# Which of the crystals that contain indium has the wanted band gap

This section searches 11 crystals that contain indium for one with a band gap of 1.005 eV. A deviation of 0.050 eV is allowed. Each candidate is calculated separately with PBE in Quantum ESPRESSO 7.5. The atomic positions and cells were relaxed with PBEsol beforehand. For all candidates, the mean atomic mass is already available. The following table lists it.

```
candidate    structure  mean atomic mass (u)
Al2InBi3          P3m1                132.62
Al2GaInAsP3         Pm                 50.79
In2Ag             C2/m                112.50
ScIn3N4             Cm                 55.68
Lu2InN3         I4/mmm                 84.46
Y2Sc2GaInN6         C2                 44.69
Sc2AlGaInN5       C2/m                 37.15
In4Au3Sn2        P-3m1                143.07
In5AuS8          F-43m                 73.40
AlGaIn2S6           P1                 51.87
Ga2InP3           Imm2                 57.86
```

The choice of candidate follows earlier results. For crystals that contain indium, the band gap mostly falls as the mean atomic mass rises.

The first candidate is Al2InBi3. Its band gap comes out as 0.000 eV. Since the value is too low, the search moves to a lower mean atomic mass. The next candidate is In5AuS8, with 73.40 u. It gives 0.000 eV. This result is too low. So the next candidate should have a lower mean atomic mass. I chose Sc2AlGaInN5, with a mean atomic mass of 37.15 u. It gives 1.001 eV. The target of 1.005 eV is met within the tolerance. The search over crystals took three runs.